This section determines, by PBEsol calculations in GPAW, the biaxial strain in the (001) plane that brings the volume per atom of Hf3Co4Ni2Si6 (F222) to 13.06 Å³ with a tolerance of 0.01 Å³. The available runs are restricted to -0.5, 0, +0.5 and +1 %.

At 0 %, the starting point, the result is 13.14 Å³. The value so far is too high. Since stretching a crystal usually gives it more volume, the next setting lies on the side this indicates, and −0.5 % gives 13.06 Å³. With this the target of 13.06 Å³ is met to within tolerance, and no further runs are needed.